The task is to find which of 8 crystals of four elements reaches a mean nearest-neighbour distance of 2.16 Å ±0.02 Å. Candidates are run one by one with PBE in VASP 6.6.1. Candidates and their known mean atomic mass:

| candidate | structure | mean atomic mass (u) |
|---|---|---|
| Zr2HfVN4 | P4mm | 58 |
| CdHg4Te4S | Imm2 | 146 |
| In8SbAsP6 | Cm | 81 |
| NbVPC | R3m | 47 |
| FeCo3Si3Ge | R3 | 49 |
| TaNb2Co8Mo | P3m1 | 78 |
| CsLaP2O7 | P4/mmm | 41 |
| Zr2TiPb3O9 | Cm | 66 |

Earlier results for crystals of four elements show that a higher mean atomic mass mostly goes with a larger mean nearest-neighbour distance, which guides the choice here. First up: CdHg4Te4S, giving 2.76 Å. Too high. A lower mean atomic mass should help, so TaNb2Co8Mo (78 u) comes next and yields 2.48 Å. Above the target. A lower mean atomic mass is tried with CsLaP2O7 (41 u), which gives 1.92 Å. Joining the last two results by a straight line, the target falls at a mean atomic mass of about 57 u. Next is Zr2HfVN4, at 58 u: 2.17 Å. This crystal fits, so the search stops.